**A target electron affinity among films with (11-20) faces**

This brief searches 13 films with (11-20) faces for an electron affinity of 4.31 eV within 0.04 eV. Candidates are calculated one by one with PBE in the unnamed code.

The band gap of each candidate, from earlier calculations, is listed below.

```
candidate           crystal structure    film  band gap (eV)
HgZnTe2(11-20)                    R3m   9.1 Å            1.0
AlInSbAs(11-20)                  P3m1   6.5 Å            0.8
GaInBAs3(11-20)                  P3m1   7.9 Å            0.7
InBPN(11-20)                     P3m1   5.1 Å            0.4
In5As4N(11-20)                    R3m   4.2 Å            1.4
CuInS2(11-20)                P6_3/mmc   7.9 Å            1.6
Zn3Cd2Te2S3(11-20)                R3m   8.4 Å            1.5
Al2PN(11-20)                     P3m1  12.2 Å            0.8
Hg5Te3Se2(11-20)                  R3m   6.9 Å            0.7
Li2ClF(11-20)                    P3m1  10.7 Å            5.6
Mg3HgSeS3(11-20)                 P3m1   4.1 Å            2.6
GaBP2(11-20)                     P3m1   8.8 Å            0.6
CdHgS2(11-20)                    P3m1   8.4 Å            1.3
```

For films with (11-20) faces, earlier data link a larger band gap to a smaller electron affinity in most cases, and this steers the selection.

1. A first calculation, for HgZnTe2(11-20), gives 4.10 eV.
2. As the value is below the target, GaBP2(11-20) is chosen next for its smaller band gap of 0.6 eV. It yields 4.34 eV.

The search ends with this crystal, which meets the target after two runs.